Search over pressure for a given band gap of SnC (P6_3mc)

Aim: find the pressure at which the band gap of SnC (P6_3mc) reaches 1.645 eV, within 0.020 eV. Calculations with LAK in VASP answer this. These calculations start from structures relaxed with another method, PBEsol. Calculations can be done at 0, 3, 6 and 12 GPa and at no other setting.

Start at 0 GPa. The run gives 1.521 eV. Run 1 was at an end of the available range. The value was too low. The search continues on the one remaining side. Setting 6 GPa gives 1.781 eV.

The last two runs define a straight line. It meets the target near 2.9 GPa. The closest setting is 3 GPa, which gives 1.658 eV. This lies within the tolerance. The search is complete after three runs.